# Setting the mean nearest-neighbour distance of Ga2InN3 (I-4m2) through the biaxial strain in the (001) plane

We want to know at which biaxial strain in the (001) plane the mean nearest-neighbour distance of Ga2InN3 (I-4m2) comes to 1.9834 Å, give or take 0.0010 Å. The calculations were done with PBEsol in VASP 6.6.1. Keep in mind that we can run it at -2, -1, 0, +1 and +2 %, and at no other setting.

The first setting tried was 0 %, and it gave 1.9901 Å. The value so far is too high. Since stretching a crystal usually moves its atoms apart, the next setting belongs on the side that corrects this, so I tried −1 %, which gives 1.9840 Å. This result is close enough to 1.9834 Å, so no further runs are needed. The search took two runs in total.